Which of 14 crystals that contain gallium reaches a band gap of 0.465 eV, within 0.100 eV? We compute candidates one by one using LDA in SIESTA. We take structures that were relaxed beforehand with PBE, not with the method of these calculations. We already have the mean atomic mass of each candidate, listed here:

```
candidate	structure	mean atomic mass (u)
Al3Ga2N5	R-3m	29.0
AlGaInBN4	Pm	34.8
Al2Ga3In3Sb8	P3m1	98.9
AlGa6N7	C2/m	38.8
MgZnGa4O8	F-43m	35.5
AlGa7As5P3	Cm	61.4
Al2GaN3	R3	27.6
Ga2PN	P3m1	46.1
GaHgSe2	I-42m	107.1
Al5GaAs6	C2/m	54.5
AlGaO3	C2/m	28.9
Ga2SbAs	R3m	84.0
V2GaAg4Si	R-3m	78.9
ScAlGaN3	I4mm	30.6
```

The choice follows a trend from earlier results: in crystals that contain gallium, the mean atomic mass and band gap mostly move in opposite directions, so a higher mean atomic mass points to a smaller band gap.

First candidate: V2GaAg4Si. Its band gap comes out at 0.000 eV. Too low. We pick Al5GaAs6 with a lower mean atomic mass of 54.5 u and obtain 0.000 eV. That is too low, so we move to a crystal with a lower mean atomic mass: Ga2PN, at 46.1 u. It gives 0.000 eV. Since the value is too low, we try MgZnGa4O8, which has a lower mean atomic mass (35.5 u). Result: 2.586 eV. From the last two results, a straight line places the target at a mean atomic mass of about 44.2 u. AlGa6N7, with 38.8 u, lies closest and yields 0.533 eV. This is the crystal we want, and the search ends.